Among 13 crystals that contain gallium, we look for one with a band gap of 1.58 eV, to within 0.10 eV. Calculations use PBE+D3(BJ) in VASP, one candidate per run. Structural relaxation was done beforehand, with PBEsol.

Below, each candidate appears with its mean atomic mass, which is already known.

| candidate | mean atomic mass (u) |
|---|---|
| LiGa2CuS4 (I-42m) | 42.27 |
| AlGa2As3 (Imm2) | 65.20 |
| GaIn2As3 (Imm2) | 87.35 |
| GaInCu2Se4 (I-4) | 78.44 |
| GaAl3N4 (P-43m) | 25.84 |
| GaIn2Sb3 (Imm2) | 110.77 |
| GaIn2P3 (Imm2) | 65.38 |
| GaIn2Bi3 (Imm2) | 154.38 |
| AlGaIn2N4 (Cm) | 47.80 |
| AlGa2P3 (P3m1) | 43.23 |
| Al2GaP3 (Imm2) | 36.10 |
| Li2AlGaO4 (C2/m) | 21.82 |
| AlGa2N3 (P3m1) | 34.74 |

Earlier results for crystals that contain gallium point to a trend. A higher mean atomic mass mostly comes with a smaller band gap, so we pick candidates accordingly. First up is AlGa2As3, which gives 0.89 eV. That's too low, so next is a crystal with a lower mean atomic mass: AlGaIn2N4, at 47.80 u. It gives 0.77 eV. The result for AlGaIn2N4 moved away from the target, against the rule of thumb, so the mean atomic mass is not all that counts. The search goes on. Because the result is too low, GaAl3N4 is calculated next. Its mean atomic mass of 25.84 u is lower, and it yields 3.44 eV. The linear estimate from the last two results points to a mean atomic mass near 41.14 u. The nearest remaining crystal is LiGa2CuS4 (42.27 u), which gives 1.19 eV. From the last two results, a linear estimate places the target at a mean atomic mass of about 39.42 u. Among the candidates left, Al2GaP3 with 36.10 u is nearest. It gives 1.60 eV. This crystal meets the target, and the search ends after five runs.